The question addressed is which biaxial strain in the (001) plane gives Ti2BrN2Cl (Pmm2) a density of 3.86 g/cm³ to within 0.01 g/cm³. The answer comes from a series of PBE+D3(BJ) calculations in VASP 6.6.1. No runs can be made between the listed settings, which are -1.5, -0.75, 0, +0.75 and +1.5 %.

The first run, at 0 %, gives 3.83 g/cm³.

The latest result is too low. The next setting is taken from the side indicated by the fact that stretching a crystal usually lowers its density, so the search proceeds to −1.5 %, where the value is 3.90 g/cm³.

Drawing a straight line through the two most recent results puts the target near −0.64 %, so the next run uses the closest available setting, −0.75 %, and obtains 3.86 g/cm³.

This result lies within the tolerance around the target of 3.86 g/cm³, so the search stops here after three runs.